The task was to find a crystal with a longitudinal speed of sound of 7.050 km/s, within 0.200 km/s, among 13 crystals of space group R3m. Calculations used MACE-MPA-0 in MACE, one crystal after another. We started from earlier results. The table gives the mean nearest-neighbour distance for each candidate.

```
candidate,mean nearest-neighbour distance (Å)
Co2PdRu2Si10,2.37
Zn5Cd2O7,2.02
Ga5As2P2N,2.28
Ti2NbVN4,2.11
In7Sb3P4,2.65
Al5B2As5P2,2.30
Al2In3P5,2.47
MgCd4O5,2.15
Ge4Te3Se,2.74
VGaC2,1.92
Si6SnC,2.15
TaNb2VC4,2.20
Cu2BiCl,2.40
```

The choice followed earlier results for crystals of space group R3m. In these, the longitudinal speed of sound was mostly lower where the mean nearest-neighbour distance was larger.

The first candidate was Cu2BiCl. Its longitudinal speed of sound came out as 3.008 km/s. Too low. The next candidate needed a smaller mean nearest-neighbour distance. VGaC2 had 1.92 Å and gave 6.981 km/s. With 6.981 km/s, VGaC2 was close enough to 7.050 km/s. The search used two runs.